## Choosing the pressure for a wanted lattice parameter c of FeC5O5 (C2/c)

Which pressure brings the lattice parameter c of FeC5O5 (C2/c) to 8.89 Å, within 0.04 Å? HSE06+D3 calculations in VASP give the answer. Calculations can be done at 0, 1.5, 3 and 6 GPa and at no other settings.

First run at 0 GPa: 9.31 Å. Because pressure usually shortens the lattice parameters, a value that is too high points to 1.5 GPa as the next setting. It gives 8.92 Å. That is close enough to the target of 8.89 Å, and the search stops after two runs.